We search among 9 crystals of space group P3m1 for one whose Fermi velocity equals 2.56 ×10⁵ m/s to within 0.10 ×10⁵ m/s. Each candidate is calculated in turn, using PBEsol in VASP 6.6.1.

Each candidate's mean nearest-neighbour distance is available from earlier calculations, and the table that follows sets these values side by side.

| candidate | mean nearest-neighbour distance (Å) |
|---|---|
| GeSn2Pb | 2.7260 |
| CaGeP2 | 2.3885 |
| AgPt2Ru | 2.6936 |
| Al2CuAg | 2.6247 |
| MnNiAsBr | 2.4669 |
| AgPt | 2.7694 |
| GaAgSO | 2.1473 |
| CoNi2Cu | 2.4370 |
| FeNiAsBr | 2.4306 |

Among crystals of space group P3m1, a larger mean nearest-neighbour distance has mostly gone together with a higher Fermi velocity in earlier results, and the search uses this to decide which candidate to try.

For the first candidate, GeSn2Pb, the Fermi velocity is found to be 4.13 ×10⁵ m/s. That result is too high, so a crystal with a smaller mean nearest-neighbour distance comes next: Al2CuAg, whose mean nearest-neighbour distance is 2.6247 Å. It gives 8.65 ×10⁵ m/s. Contrary to the rule of thumb, Al2CuAg takes us further from the target. The mean nearest-neighbour distance evidently does not decide everything, and we carry on. Since the value lies above the target, we turn to a crystal with a smaller mean nearest-neighbour distance, namely GaAgSO with 2.1473 Å, and obtain 2.57 ×10⁵ m/s. This is within the tolerance around the target of 2.56 ×10⁵ m/s, so the crystal sought has been found.